The task is to identify which of 11 films with (110) faces that contain oxygen has a density of states near the Fermi level within 0.03 states/eV per atom of 0.52 states/eV per atom, calculating the density of states near the Fermi level with PBEsol in VASP for one candidate at a time. The candidates and their mean nearest-neighbour distances, as obtained in earlier calculations, are as follows.

```
candidate      crystal structure                    film  mean nearest-neighbour distance (Å)
RhO2(110)                 rutile                   9.5 Å                                 1.93
LaO(110)               rock salt                  10.8 Å                                 2.47
CdO(110)               rock salt                   5.0 Å                                 2.30
TaWO4(110)                I4_1md                   4.9 Å                                 1.92
CuPtO2(110)                 Pmna                   4.9 Å                                 1.90
NiO(110)               rock salt                   4.4 Å                                 1.95
Zn2NiO3(110)                   –  9 Å, Ni at the surface                                 2.01
IrSnO4(110)               I4_1md                   6.9 Å                                 1.97
CuAgO4(110)                 Imma                   4.1 Å                                 1.78
HfTi2N2O(110)               I4mm                   4.3 Å                                 2.10
NaLiO4(110)                 P2/m                   7.6 Å                                 1.62
```

The search draws on a trend seen earlier for films with (110) faces that contain oxygen: a larger mean nearest-neighbour distance mostly comes with a lower density of states near the Fermi level.

1. First, CuAgO4(110) is calculated. Its density of states near the Fermi level is 0.99 states/eV per atom.
2. Since the value is above the target, the next candidate has a larger mean nearest-neighbour distance: CdO(110) at 2.30 Å, giving 0.31 states/eV per atom.
3. A straight line through the last two results puts the target at a mean nearest-neighbour distance of about 2.14 Å. Of the remaining crystals, HfTi2N2O(110) comes nearest (2.10 Å) and gives 0.51 states/eV per atom.

This value matches the target of 0.52 states/eV per atom within the tolerance, so the search ends with this crystal.